For BaTe (rock salt), the electron affinity depends on the thickness of a film with (110) faces. The search seeks an electron affinity of 2.70 eV, within 0.03 eV. The calculations use GPAW 26.7.0 with PBEsol. The possible settings are 4.9, 9.8, 14.7 and 19.7 Å. Values between them were not calculated.

A first calculation at 4.9 Å yields 2.16 eV. A result that is too low at an extreme setting leaves settings on one side only. The search therefore continued with 14.7 Å. This run gave 2.71 eV. This is within the tolerance, and the search ended.